# Selecting from crystals of space group Fd-3m by band gap

Which of 11 crystals of space group Fd-3m has a band gap of 4.6 eV, within 0.2 eV? The band gap is calculated with GLLB-SC in GPAW 26.7.0, one candidate at a time. Before these calculations, each structure was relaxed with PBE. Known mean atomic masses of the candidates:

```
candidate  mean atomic mass (u)
SnO2                       50.2
Si3N4                      20.0
HfS2                       80.9
Sn3N4                      58.9
SnS2                       60.9
NaAlO2                     20.5
KAlO2                      24.5
Pb2SeS                    131.4
SrSnSe2                    91.1
Hf3N4                      84.5
PtS2                       86.4
```

Among crystals of space group Fd-3m, a higher mean atomic mass has mostly gone with a smaller band gap in earlier results, and the choice follows this.

The first candidate is HfS2. Its band gap comes out at 1.7 eV. Too low, so next is KAlO2, with its lower mean atomic mass (24.5 u). It comes out at 6.8 eV. Joining the last two results by a straight line points to a mean atomic mass of about 48.8 u. Among the rest, SnO2, at 50.2 u, is closest. Its result is 4.3 eV. No match found. The expected mean atomic mass runs from 24.5 u to 50.2 u, based on the results so far and the search rule. No untried candidate lies in this interval. The nearest result was that of SnO2, at 4.3 eV.